Our goal is a maximum atomic spin moment of 0.8 μB, within 0.1 μB, and the candidates are 8 crystals that contain lutetium. Each is calculated separately with PBE using CP2K. The density of states near the Fermi level of every candidate is already known from earlier calculations, as the following table shows.

<table>
<tr><th>candidate</th><th>DOS within 0.2 eV of the Fermi level (states/eV per atom)</th></tr>
<tr><td>LuFeBiO (P4/nmm)</td><td>0.3</td></tr>
<tr><td>LuCo3P2 (P6/mmm)</td><td>0.6</td></tr>
<tr><td>LuNiAg2O4 (C2/m)</td><td>0.2</td></tr>
<tr><td>LuNi5 (P6/mmm)</td><td>1.0</td></tr>
<tr><td>LaLu2TiO6 (P3m1)</td><td>0.2</td></tr>
<tr><td>LuScMn2O6 (P-3m1)</td><td>0.1</td></tr>
<tr><td>NaLuVO4 (I4mm)</td><td>0.5</td></tr>
<tr><td>LuMnAg2O4 (C2/m)</td><td>0.1</td></tr>
</table>

Since earlier results for crystals that contain lutetium show that a higher density of states near the Fermi level mostly goes with a smaller maximum atomic spin moment, the density of states near the Fermi level of each candidate serves as a guide in choosing which one to try.

Taking LuCo3P2 first, we obtain 0.1 μB. That result is too low, so a crystal with a lower density of states near the Fermi level comes next: NaLuVO4, whose density of states near the Fermi level is 0.5 states/eV per atom. It gives 0.9 μB. This crystal is therefore the one the search was looking for.